We search 11 crystals of space group R-3m for one with an elastic constant C33 of 217 GPa within 9 GPa, calculating elastic constant C33 with PET-OMAD-S in UPET 0.3.1 for one candidate at a time. From earlier calculations, the candidates have the following mean nearest-neighbour distances:

| candidate | mean nearest-neighbour distance (Å) |
|---|---|
| Lu4Ag2AuRu | 2.91 |
| Sr2Zn4InTl | 3.04 |
| CsLaSe2 | 3.17 |
| Bi4Te3 | 3.10 |
| NaYS2 | 2.77 |
| YInN2 | 2.37 |
| TaNbP2 | 2.51 |
| In2TeS | 2.89 |
| CdPbTe2 | 3.06 |
| Sr2InTlCd4 | 3.20 |
| GaAgO2 | 2.02 |

Previous results for crystals of space group R-3m establish a tendency for the elastic constant C33 to be lower where the mean nearest-neighbour distance is larger. The search makes use of this. For In2TeS, the first candidate, the calculated elastic constant C33 is 68 GPa. The last value lies below the target. Moving to a smaller mean nearest-neighbour distance, YInN2 (2.37 Å) is calculated, and 277 GPa is obtained. A straight line through the last two results places the target at a mean nearest-neighbour distance of about 2.52 Å. The closest remaining candidate is TaNbP2 (2.51 Å), which gives 222 GPa. The crystal therefore matches the target of 217 GPa within tolerance, after three runs.